Using VASP 6.6.1 with PBEsol, the workflow calculates the ionisation energy of 11 films with (11-20) faces one by one until it finds a value of 5.38 eV, within 0.02 eV. Earlier calculations already provide the band gap for every candidate, and these values are collected in the following table.

| candidate | crystal structure | film | band gap (eV) |
|---|---|---|---|
| Cd2SeS(11-20) | P3m1 | 8.4 Å | 1.72 |
| Cd5Te4Se(11-20) | R3m | 4.5 Å | 1.95 |
| Ga3AlN4(11-20) | P3m1 | 6.3 Å | 2.03 |
| ScAlO3(11-20) | R3m | 9.6 Å | 3.92 |
| Al2GaP3(11-20) | P3m1 | 5.8 Å | 0.39 |
| GeSn4Te4Se(11-20) | R3m | 8.7 Å | 0.47 |
| InAlN2(11-20) | – | 7 Å, Al at the surface | 1.16 |
| Cd2AsCl(11-20) | R3m | 4.4 Å | 1.87 |
| ZnCdSe2(11-20) | R3m | 6.2 Å | 1.66 |
| CdHgTeS(11-20) | P3m1 | 6.5 Å | 1.48 |
| GaIn2N3(11-20) | P3m1 | 6.8 Å | 0.76 |

Since, among films with (11-20) faces, the ionisation energy has mostly been higher where the band gap is larger, the workflow takes this into account when choosing the next candidate.

For Ga3AlN4(11-20), the first crystal calculated, the ionisation energy is 5.92 eV. With the last result too high, InAlN2(11-20) is chosen next for its smaller band gap of 1.16 eV. Its calculation gives 5.54 eV. Drawing a straight line through the two most recent results places the target near a band gap of 0.79 eV. The nearest remaining crystal is GaIn2N3(11-20), at 0.76 eV, which yields 5.37 eV. This crystal satisfies the target within the tolerance, which ends the search after three runs.